Among 9 crystals that contain oxygen, a crystal with a density of states near the Fermi level of 0.48 states/eV per atom, within 0.02 states/eV per atom, was sought. Candidates were calculated one after another with WC in FLEUR. Prior to these calculations, LDA had been used to relax the crystal structures. The following table lists the known mean atomic mass of each candidate.

| candidate | mean atomic mass (u) |
|---|---|
| Ba6ZrSnO2 (P4/mmm) | 107 |
| La2MnRuO6 (Fm-3m) | 53 |
| BaCu3O4 (Cmmm) | 49 |
| Ba6PtSnO2 (P4/mmm) | 117 |
| WO2 (rutile) | 72 |
| LiInO (P4/mmm) | 46 |
| La2TiMnO6 (Fm-3m) | 48 |
| BaFeO3 (cubic perovskite) | 48 |
| Ag2O3 (Pn-3m) | 53 |

In selecting candidates, I relied on the trend found earlier for crystals that contain oxygen: those with a higher mean atomic mass mostly showed a higher density of states near the Fermi level. First, La2MnRuO6 was calculated, with a result of 0.27 states/eV per atom. The value fell short of the target, and WO2, whose mean atomic mass of 72 u was higher, was calculated next. It gave 0.30 states/eV per atom. The result was too low. A candidate with a higher mean atomic mass was therefore chosen, Ba6ZrSnO2 at 107 u, and it gave 1.17 states/eV per atom. The closest value obtained was 0.30 states/eV per atom, for WO2. The results up to that point, read together with the rule used to choose candidates, indicated that the wanted crystal would have a mean atomic mass between 72 u and 107 u. Because no remaining candidate had a mean atomic mass within that range, the search was concluded after three runs without a match.